Which of 10 crystals of space group P-6 has a shear modulus of 124.9 GPa, within 4.0 GPa? To answer this, PET-OMat-S calculations in UPET were run for one candidate at a time.

For reference, the candidates' mean nearest-neighbour distances from earlier calculations were as follows.

\begin{tabular}{lr}
\hline
candidate & mean nearest-neighbour distance (Å) \\
\hline
Zr2HfW3N6 & 2.077 \\
Si3Sn3P8 & 2.351 \\
Ta2NbC3 & 2.147 \\
Ca3Ag3SbP2 & 2.830 \\
TaVCN & 2.035 \\
Nb3Co3Si2Ge & 2.460 \\
Ti6FeTeS & 2.508 \\
TaCrC2 & 2.010 \\
Ta2Nb2CrWN6 & 2.064 \\
ZrCrN2 & 2.012 \\
\hline
\end{tabular}

The search drew on earlier results for crystals of space group P-6, in which a larger mean nearest-neighbour distance mostly coincided with a lower shear modulus. First, TaVCN was calculated. Its shear modulus came out as 131.2 GPa. Above target, so the search moved to a larger mean nearest-neighbour distance: Ta2Nb2CrWN6 (2.064 Å) gave 124.6 GPa. With this result inside the tolerance, the crystal was identified and no further candidates were examined. The search used two runs.